### MgHgPb2As4 (I-4): reaching a target volume per atom by varying the share of Pb replaced by Ge

The task is to find the share of Pb replaced by Ge at which MgHgPb2As4 (I-4) has a volume per atom of 26.87 Å³. A deviation of 0.20 Å³ is allowed. Each run uses r2SCAN in VASP 6.6.1. Only a fixed set of settings is available. These are 0, 25, 50, 75 and 100 %.

The first setting tried is 100 %. It yields 24.97 Å³. The first run used the setting at one end of the range, and its result was too low. Only settings on one side of it are left. The next run uses 50 %. It gives 27.30 Å³. The target lies between the results at 50 % and 100 %. So the next run is at 75 %, between the two. It gives 26.13 Å³. The target, 26.87 Å³, falls between the results for 50 % and 75 %. No setting lies between these two. Neither result is close enough. The best available is 50 %, which gives 27.30 Å³. Linear interpolation puts the target at about 59 %.